Finding a crystal with a wanted band gap among crystals that contain indium

Among 11 crystals that contain indium, one with a band gap of 1.13 eV, within 0.09 eV, is sought. Candidates are calculated one at a time with LAK in VASP. Geometries come from a prior relaxation with PBE.

Already available for each candidate is its mean atomic mass, as follows.

```
candidate	structure	mean atomic mass (u)
AlGaIn3As5	Cm	81.58
InCuSe2	I-42d	84.08
AlGaIn2N4	Ama2	47.80
Al2In2SbAs2P	Pm	73.27
AlGa2InO6	R3	37.72
Ga2In2Bi3As	R3m	133.87
Ga3In3Sb5P	Cm	99.45
KIn2AgSe4	I-4	86.56
InBAs2	P-4m2	68.87
LuIn3O6	Cm	61.54
AlIn3BiP3	Amm2	84.17
```

Within crystals that contain indium, mean atomic mass and band gap mostly move in opposite directions in earlier results, with a higher mean atomic mass giving a smaller band gap. This guides which candidate comes next.

The first calculation, for Ga3In3Sb5P, gives 0.20 eV. That is too low, so a crystal with a lower mean atomic mass comes next: Al2In2SbAs2P, with 73.27 u. It gives 1.07 eV. This crystal is the one that was looked for, so the search ends here.